Which of the crystals that contain antimony has the effective electron mass we need

I looked for one of 12 crystals that contain antimony with an effective electron mass of 0.355 mₑ within 0.020 mₑ, calculating the candidates one by one with PBEsol in GPAW 26.7.0. For each candidate, the minimum direct gap is known from earlier work, and I've listed it below.

| candidate | structure | minimum direct gap (eV) |
|---|---|---|
| KZnSb | P-6m2 | 0.649 |
| LaCd2SbO6 | R-3 | 2.018 |
| Ba2Ca2BiSbS | I4mm | 0.428 |
| Ca2BiSbO6 | C2/m | 2.800 |
| Al5SbAs4 | Imm2 | 0.846 |
| K4BeSb2 | R-3m | 1.105 |
| AlGa2SbAs2 | Imm2 | 0.422 |
| BSbO4 | I-4 | 3.138 |
| ZnPbSb4O12 | P-31m | 2.196 |
| Al2InSbP2 | I-4m2 | 0.906 |
| Ba2BiSbO6 | R-3 | 2.751 |
| NbIn2SbO8 | P2 | 2.524 |

Earlier results for crystals that contain antimony show that those with a larger minimum direct gap mostly have a larger effective electron mass, and I used that to guide the choice.

I started with K4BeSb2, which came out at 0.252 mₑ. Too low, so I moved to a crystal with a larger minimum direct gap, namely ZnPbSb4O12 (2.196 eV), which gave 0.322 mₑ. Fitting a straight line to the last two results gives a minimum direct gap of 2.710 eV or so for the target. Among the rest, Ba2BiSbO6 is closest at 2.751 eV, and its value came to 0.360 mₑ. So this is the crystal in question, and the search ended after three runs.